# Target minimum optical phonon frequency for Ag (hcp): search over the biaxial strain in the (0001) plane

The aim is to find the biaxial strain in the (0001) plane at which Ag (hcp) has a minimum optical phonon frequency of 64.0 cm⁻¹, to within 0.4 cm⁻¹. Calculations use r2SCAN in VASP. Runs are possible only at -3.6, -2.4, -1.2 and 0 %.

We start at 0 %. The result is 67.5 cm⁻¹.

The first run was at an end of the available range, and the result came out too high. This leaves settings on one side only. The next choice is -1.2 %, which gives 64.2 cm⁻¹.

The result meets the target of 64.0 cm⁻¹ within the tolerance. The search ends after two runs.